The task is to find the pressure at which ScTaPb2O6 (P4/mmm) has a mean nearest-neighbour distance of 2.0899 Å, within 0.0020 Å, using PBEsol calculations in VASP. The calculations can only be run at a fixed set of settings: 0, 4, 8 and 16 GPa.

Starting at 0 GPa, the calculation gives 2.1379 Å. It is well established that pressure usually brings the atoms closer together. Given that the current value is too high, 8 GPa is the natural next choice, and it yields 2.1126 Å. The last two points, joined by a straight line, suggest about 15.2 GPa. Taking the nearest setting, 16 GPa, the result is 2.0911 Å. With that, the target of 2.0899 Å is met within the tolerance after three runs.